The aim is to find which of 11 point defects in crystals that contain nitrogen has a substitution energy of 5.611 eV, within 0.300 eV. The substitution energy is calculated for one candidate at a time with PBEsol in VASP. For each candidate, the change in volume per atom was already available from earlier calculations:

| candidate | crystal structure | defect | change in volume (%) |
|---|---|---|---|
| GaAl3N4 | Pm-3m | Zn-doped, cell of 32 atoms | 0.2 |
| Ga2PN | P3m1 | Si-doped, cell of 32 atoms | 4.2 |
| Si3Ge3N8 | P-6 | Bi-doped, cell of 28 atoms | 4.1 |
| Ta2N | CdI2 type | Se-doped, cell of 27 atoms | 4.6 |
| TiTaWN3 | P3m1 | C-doped, cell of 24 atoms | 0.4 |
| Ga3AlN4 | Pm | Mn-doped, cell of 32 atoms | 0.6 |
| Mg3H3N | Pm-3m | Cu-doped, cell of 28 atoms | -1.7 |
| W4MoN5 | P-6m2 | Ta-doped, cell of 40 atoms | 0.3 |
| BN | wurtzite | O-doped, −0.75% biaxial strain in the (0001) plane, cell of 36 atoms | 0.3 |
| TaMoN2 | P-6m2 | Ti-doped, cell of 36 atoms | -0.7 |
| ScInN2 | R-3m | Ge-doped, +1.2% biaxial strain in the (0001) plane, cell of 28 atoms | 2.8 |

Among point defects in crystals that contain nitrogen, a larger change in volume per atom has mostly come with a higher substitution energy in earlier results. The search used this to decide which candidate to try. The first candidate is Bi-doped Si3Ge3N8, and its substitution energy comes out as 5.080 eV. The value lies below the target. The next candidate, Se-doped Ta2N, has a larger change in volume per atom of 4.6 % and gives 5.679 eV. This is within the tolerance, and the search ended after two runs with this crystal.